The question is what strain along [100] under uniaxial stress brings the band gap of BaSn2PbO6 (P4/mmm) to 1.076 eV, give or take 0.006 eV. It is settled by PBEsol calculations in VASP 6.6.1. Runs are possible only at -1, -0.5, 0, +0.5 and +1 %.

The first run, at 0 %, gives 1.066 eV.
That is too low, and one run does not show which way to go. A second run at -1 % gives 1.122 eV.
The results at -1 % and 0 % bracket the target. At -0.5 %, between them, the value is 1.094 eV.
The results for -0.5 % and 0 % lie on either side of 1.076 eV. These are adjacent settings, so there is nothing left to try, and neither is within the tolerance. Of the two, 0 % comes closer with 1.066 eV. Interpolating linearly gives about -0.18 % for the target.